Pressure as a control parameter for the mean nearest-neighbour distance of ZnS (R3m)

The aim here is to find the pressure at which the mean nearest-neighbour distance of ZnS (R3m) equals 2.275 Å to within 0.005 Å. The calculations use PBE+D3(BJ) as implemented in CP2K 2026.2. Calculations are available only at 0, 3, 6 and 12 GPa.

A first calculation at 3 GPa yields 2.301 Å. So far the value is too high. It is known that pressure usually brings the atoms closer together. The next run accordingly used 12 GPa and obtained 2.238 Å. A straight line through the previous two results crosses the target at about 6.7 GPa. Taking the nearest available setting, 6 GPa, yields 2.278 Å. With this result inside the tolerance, the search is complete.